The aim is to identify the biaxial strain in the (001) plane for which SnPbO3 (I4/mcm) exhibits a strain normal to the plane of −0.578 % within 0.100 %. The calculations employ PBEsol as implemented in VASP. Runs could be performed exclusively at -1.5, -0.75, +0.75 and +1.5 %, and no intermediate settings were considered.

We begin at +1.5 %, which gives −1.191 %. The value obtained so far is too low. Since a crystal that is stretched in a plane usually gets thinner across it, the next run used −0.75 %, which gave 0.650 %. A linear estimate based on the last two runs places the target near +0.75 %. The closest available setting is +0.75 %, which yields −0.614 %. This value lies within the tolerance, and the search therefore ends after three runs.